# A search over pressure for the wanted Fermi velocity of Pd (fcc)

The goal is a Fermi velocity of 3.009 ×10⁵ m/s for Pd (fcc), within 0.005 ×10⁵ m/s. We look for the pressure that gives it. The runs use r2SCAN in GPAW. The catch is that runs exist for 0, 1.5, 3, 4.5 and 6 GPa and for nothing in between.

We start at 1.5 GPa. The result is 2.931 ×10⁵ m/s. The result is too low. We need a second point to see the trend. At 0 GPa we get 2.903 ×10⁵ m/s. Draw a straight line through the last two runs. It hits the target at about 5.7 GPa. The nearest setting we can use is 6 GPa, and it gives 3.011 ×10⁵ m/s. This is close enough to 3.009 ×10⁵ m/s. We are done, after three runs.